### Locating a required minimum direct gap among crystals of three elements

The question is which of 9 crystals of three elements reaches a minimum direct gap of 0.932 eV to within 0.060 eV. Candidates are calculated one after another with SCAN+rVV10 in VASP.

The volume per atom of each candidate is known from earlier calculations and is listed below.

| candidate | structure | volume per atom (Å³) |
|---|---|---|
| MgHfN2 | P3m1 | 12.2 |
| CdSiP2 | I-42d | 20.9 |
| Al3AsP2 | P-4m2 | 21.1 |
| MgHfN2 | I4_1/amd | 10.9 |
| Al2GaP3 | Imm2 | 20.3 |
| In3AsP2 | I-4m2 | 26.2 |
| SrBi2O6 | P-31m | 15.9 |
| AlGaSe2 | I4/mcm | 23.3 |
| Sn2SeS3 | R-3m | 24.1 |

Earlier work on crystals of three elements shows that a larger volume per atom is mostly found together with a smaller minimum direct gap, and this is used to direct the search. The first candidate is In3AsP2, and its minimum direct gap comes out at 0.624 eV. Too low. Moving to a smaller volume per atom, the search takes Sn2SeS3, whose volume per atom is 24.1 Å³, and obtains 0.965 eV. This is the crystal that was sought, and the search ends.